Minimum direct gap of MgSnO2 (Imma) as a function of strain along [010] under uniaxial stress

For MgSnO2 (Imma), we look for the strain along [010] under uniaxial stress that gives a minimum direct gap of 1.94 eV within 0.02 eV. The minimum direct gap is calculated with LAK, using VASP 6.6.1. All structures had first been relaxed with r2SCAN+D3(BJ). The properties were then calculated with another method. Only the following settings can be used in a run: -3.6, -2.4, -1.2 and 0 %.

At 0 %, the first run gives 2.08 eV. The result of the first run, made at the edge of the range of settings, was above the target. This leaves settings on one side only. Of these, -2.4 % is run next, with the result 1.80 eV. The linear estimate from the last two runs is about -1.2 %. At -1.2 %, the nearest available setting, the result is 1.94 eV. No further runs are needed, because this value is within the tolerance. In total, the search took three runs.